This section describes a search among 10 point defects in crystals that contain titanium for one whose change in volume per atom equals -1.278 %, within 0.200 %. Each candidate is calculated individually with rev-vdW-DF2 in VASP 6.6.1. Earlier calculations provide the distance to the site's neighbours for every candidate, as summarised in the following table.

```
candidate    crystal structure                      defect  mean distance to neighbours (Å)
Ti2SnS6                  P-31m  Bi-doped, cell of 27 atoms                             2.70
TiWTe2Se2                P-6m2   I-doped, cell of 24 atoms                             2.75
TiSnSe3S                    Pm                    16.7% As                             2.66
TiS3                    P2_1/m  Hf-doped, cell of 32 atoms                             2.60
ZrHfTi2Se8                P3m1                     4.17% P                             2.44
TiPbSe3                    R3m                    14.3% Nb                             2.64
TiMoS4                     R3m   P-doped, cell of 24 atoms                             2.42
TiSn2S6                  P-3m1  Zr-doped, cell of 36 atoms                             2.57
TiMo3Te5Se3               P3m1  As-doped, cell of 36 atoms                             2.55
TiMoTe3Se                 P3m1   P-doped, cell of 24 atoms                             2.40
```

Earlier results for point defects in crystals that contain titanium show that those with a larger distance to the site's neighbours mostly have a larger change in volume per atom. This relation is used to guide the choice of candidates.

The first candidate is Hf-doped TiS3, whose change in volume per atom comes out as 1.392 %.

Being above the target, this result points to a crystal with a smaller distance to the site's neighbours. ZrHfTi2Se8 with 4.17% P, whose distance to the site's neighbours is 2.44 Å, gives -0.948 %.

From the last two results, a linear estimate indicates a distance to the site's neighbours of approximately 2.42 Å. The next candidate is therefore P-doped TiMoS4 (2.42 Å), with the result -1.157 %.

With this result the search is complete after three runs. The crystal matches -1.278 % within the tolerance.